Data on ScInO3 (R-3): biaxial strain in the (0001) plane and the resulting density

The density of ScInO3 (R-3) is to be brought to 5.166 g/cm³, within 0.006 g/cm³, by adjusting the biaxial strain in the (0001) plane. Each setting is calculated with MACE-MPA-0 using MACE. Calculations are available only at the following settings: -1, -0.5, 0, +0.5 and +1 %.

Starting at 0 %, the result is 5.104 g/cm³.

Because stretching a crystal usually lowers its density, a value that is too low points the search towards -0.5 %, where the result is 5.134 g/cm³.

Drawing a straight line through the last two results gives about -1.03 % for the target. The run is made at -1 %, the nearest available setting, and yields 5.164 g/cm³.

The result agrees with the target of 5.166 g/cm³ within the tolerance, so the search stops here.

For reference, the runs described above are tabulated here in the order in which they were performed.

```
strain (%),density (g/cm³)
0,5.104
-0.5,5.134
-1,5.164
```